The task is to pick out, among 8 crystals that contain boron, one with a band gap of 2.8 eV, within 0.2 eV. Each candidate is calculated in turn with PBE in GPAW. For every candidate, the mean atomic mass is known in advance and given in the following table.

| candidate | mean atomic mass (u) |
|---|---|
| CaBHO3 (P2_1/c) | 16.6 |
| ZrCdB2O6 (R-3) | 32.1 |
| InBAs2 (P-4m2) | 68.9 |
| BaLiB3S6 (Cc) | 33.6 |
| FeCoMo4B4 (P4/m) | 54.2 |
| ScCrB4 (Pmmm) | 23.4 |
| B4Sb2AsP (P3m1) | 49.1 |
| YAl4BN6 (P3m1) | 24.3 |

Among crystals that contain boron, the mean atomic mass and the band gap tend to move in opposite directions in earlier results, so a higher mean atomic mass points to a smaller band gap. This helps decide where to look.

The calculation begins with InBAs2 and returns 0.0 eV. Since the value is below the target, the search moves to a crystal with a lower mean atomic mass, namely B4Sb2AsP (49.1 u), which gives 0.3 eV. The result falls short, which calls for a crystal with a lower mean atomic mass. The choice falls on YAl4BN6, at 24.3 u, and the calculation gives 2.7 eV. With that, the target of 2.8 eV is met within the tolerance, and the search has found its crystal after three runs.